Target: a density of 6.553 g/cm³ ± 0.010 g/cm³ for Fe3NiP4 (Pm). Parameter varied: strain along [100] under uniaxial stress. Method: revTPSS, VASP. The available settings are limited to -1.5, 0, +1.5 and +3 %, and each run uses one of these.

An initial run at +1.5 % returns 6.475 g/cm³. At this stage the result is too low, and stretching a crystal usually lowers its density. Setting -1.5 % is therefore run next. It gives 6.574 g/cm³. The target therefore lies between the results at -1.5 % and +1.5 %, so the next run is at 0 %, between the two. It gives 6.524 g/cm³. No setting meets the tolerance. The target of 6.553 g/cm³ lies between the results for the neighbouring settings -1.5 % and 0 %, but neither result is close enough. The nearer is -1.5 %, with 6.574 g/cm³. A straight line between the two results reaches the target at about -0.9 %.

For reference, the complete set of runs is given below in the order of execution.

```
strain (%)  density (g/cm³)
1.5                   6.475
-1.5                  6.574
0                     6.524
```